The question here is which strain along [0001] under uniaxial stress gives GeBi4Te7 (P-3m1) a band gap of 0.672 eV, within 0.005 eV. It is answered by a series of HSE06 calculations in VASP. Structural relaxation was done separately, with rev-vdW-DF2, before the properties were calculated. Calculations are available only at the settings -1.5, -1, -0.5 and 0 %.

The initial run is made at 0 % and gives 0.738 eV. First run: extreme setting, value too high. Only the settings on one side remain, so -1 % comes next. Result: 0.673 eV. This meets the target of 0.672 eV within the tolerance, and the search concludes after two runs.